Finding a target band gap among crystals of space group P1

Among 13 crystals of space group P1, we look for one that reaches a band gap of 4.494 eV, within 0.100 eV, calculating each candidate with PBEsol in VASP 6.6.1.

The following table collects the formation energy of the candidates, as earlier calculations give it.

```
candidate      formation energy (eV/atom)
Al3GaIn4As4P4                       −0.32
Al10Sb5As4P                         −0.26
HfSiGe2N4O2                         −1.27
Si3GeAs4SeO                         −0.31
Pt3Te2Se2S2                         −0.39
K2Li8NbSbO10                        −2.10
HfW3Se8                             −0.30
Na6AsPSe4S4                         −0.77
Si10Ge5Pb                            0.09
Li4Al3GaO8                          −2.62
In4B2As5P                            0.01
Li2SnS2O                            −1.20
Ni2PtRuSi2Ge2                       −0.52
```

Earlier results for crystals of space group P1 show that those with a higher formation energy mostly have a smaller band gap, and this guides the choice of the next candidate.

For Al3GaIn4As4P4, the first candidate, the calculated band gap is 0.926 eV.

The result lies below the target. We therefore turn to K2Li8NbSbO10, whose formation energy of −2.10 eV/atom is lower, and obtain 3.618 eV.

This is too low, so the next candidate has a lower formation energy: Li4Al3GaO8, with −2.62 eV/atom. It gives 4.454 eV.

The crystal thus fulfils the condition, and the search ends after three runs.